**Matching a required substitution energy within tin-doped crystals**

Among 8 tin-doped crystals, one with a substitution energy of 0.504 eV (tolerance 0.100 eV) is sought. The substitution energy is calculated candidate by candidate using SevenNet-l3i5 in SevenNet. Earlier calculations give the following change in volume per atom for the candidates:

| candidate | crystal structure | defect | change in volume (%) |
|---|---|---|---|
| Al2Ir | P4/mmm | Sn-doped, cell of 24 atoms | −2.4 |
| BAs | zinc blende | Sn-doped, cell of 54 atoms | 1.0 |
| Sc2AlInN4 | P2/m | Sn-doped, cell of 32 atoms | 2.3 |
| GaHO2 | Pmn2_1 | Sn-doped, cell of 32 atoms | 5.4 |
| Al7Ga | Cmmm | Sn-doped, cell of 32 atoms | 2.1 |
| Hf2TiCN2 | P-3m1 | Sn-doped, cell of 24 atoms | 2.7 |
| AlGa3Sb4 | Pmm2 | Sn-doped, cell of 32 atoms | −0.1 |
| GaInAsP | R3m | Sn-doped, cell of 32 atoms | 2.0 |

For tin-doped crystals, previous results suggest that the substitution energy is mostly higher when the change in volume per atom is larger, and the candidates are chosen with this in mind. First, Sn-doped Al2Ir is calculated: −0.151 eV. Since this lies below the target, the next candidate is Sn-doped AlGa3Sb4, with a larger change in volume per atom of −0.1 %. It gives 0.383 eV. A straight line through the last two results puts the target at a change in volume per atom of about 0.4 %. Of the candidates left, Sn-doped BAs comes nearest (1.0 %), and it gives 1.136 eV. Search closed after three runs. On the evidence gathered, the wanted change in volume per atom should lie between −0.1 % and 1.0 %. None of the candidates not yet calculated falls in that window. Of those calculated, Sn-doped AlGa3Sb4 came nearest, at 0.383 eV.